Which of these 15 crystals that contain germanium reaches a shear modulus of 40.20 GPa? A miss of up to 3.00 GPa is allowed. We compute the shear modulus of one candidate after another, using PET-OMat-S in UPET 0.3.1. Each candidate's volume per atom is already known from earlier work. Here they are.

| candidate | structure | volume per atom (Å³) |
|---|---|---|
| Pd7PtSi4Ge4 | Pm | 15.9 |
| TiVSi2Ge2 | F222 | 14.5 |
| Sr2Ca2GeSn | Pmn2_1 | 33.2 |
| NiPt2RuGe4 | Pm | 15.7 |
| TiNi6Si3Ge3 | P-6m2 | 12.7 |
| Si5Ge3PbC3 | Pm | 16.6 |
| ZrTaSiGe | Pmm2 | 17.6 |
| Zr2PdPtSiGe | Pmm2 | 19.4 |
| WSiGe | Cm | 14.5 |
| CrGeTe2 | Pnnm | 25.9 |
| Ge7C | P3m1 | 20.9 |
| CoGe | P2_13 | 12.5 |
| Ge5TeSe2S2 | R-3m | 22.5 |
| Zr3HfSi4Ge4 | C222 | 17.4 |
| Co2SiGe3 | Pn-3m | 14.6 |

We use a rule from earlier results for crystals that contain germanium. A larger volume per atom usually comes with a lower shear modulus. This guides the choice.

Our first choice is CrGeTe2. The calculation gives 19.87 GPa.

The value falls short. We choose Ge5TeSe2S2 next, since its volume per atom, 22.5 Å³, is smaller. It gives 27.25 GPa.

Drawing a straight line through the last two results suggests a volume per atom of about 16.5 Å³. Next is Si5Ge3PbC3, which comes nearest with 16.6 Å³. It returns 38.67 GPa.

This is the crystal we were looking for.